Here the strain along [1-100] under uniaxial stress serves as the setting to be tuned. The goal is a minimum direct gap of 0.99 eV for W3MoTeSe7 (P3m1), within 0.01 eV, as calculated with rev-vdW-DF2 in VASP. Each calculation must use one of the settings 0, +1, +2 and +3 %. Settings outside this list are not available.

A first calculation is made at +3 %. It yields 0.84 eV. The first run was made at an extreme setting. Its result was too low. This left only the settings on one side as candidates. The next choice was +1 %, which gave 0.94 eV. Following a straight line through the two latest results, the target should lie near 0.0 %. The run is made at 0 % and yields 0.99 eV. With this result, the target of 0.99 eV is met within the tolerance. The search is complete.

The table that follows records each run in the sequence in which it was performed.

```
strain (%),minimum direct gap (eV)
3,0.84
1,0.94
0,0.99
```